Below, the share of Ge replaced by Hf is varied for Ge3SnO8 (P2) until its band gap lies within 0.100 eV of 2.786 eV. The calculations were done in VASP 6.6.1 with r2SCAN. Calculations are available only at the following settings: 0, 33.3, 66.7 and 100 %.

A first calculation at 66.7 % yields 3.747 eV. The result is above the target. A single run does not tell us the direction, so a second one follows at 0 %, giving 2.419 eV. A linear estimate from the last two runs puts the target near 18 %. We use the closest available setting, 33.3 %, and get 3.067 eV. The closest result is 3.067 eV, obtained with 33.3 %. That setting and its neighbour form the pair 0 % and 33.3 %, whose results bracket 2.786 eV without either falling within the tolerance. A straight line between them meets the target at approximately 19 %.